### Finding the biaxial strain in the (001) plane that gives Pd (fcc) a wanted density of states near the Fermi level

At which biaxial strain in the (001) plane does the density of states near the Fermi level of Pd (fcc) reach 1.976 states/eV per atom, within 0.010 states/eV per atom? This is answered with LDA calculations in GPAW. Possible runs are restricted to the settings -3, -2, -1 and 0 %.

Starting at 0 %, the value comes out as 2.054 states/eV per atom. Next run: −2 %, which gives 2.006 states/eV per atom. It was chosen because the first run used a setting at one end of the range and gave too high a value, so all remaining candidates lie on one side.

From the last two results, a straight line meets the target at roughly −3.2 %. The run at −3 %, the closest available, gives 1.955 states/eV per atom. The search ends without a match. The target 1.976 states/eV per atom lies between the results for −3 % and −2 %, which are neighbouring settings, but neither result is within the tolerance. The closer one is −3 %, with 1.955 states/eV per atom. A straight line between the two results reaches the target at about −2.6 %.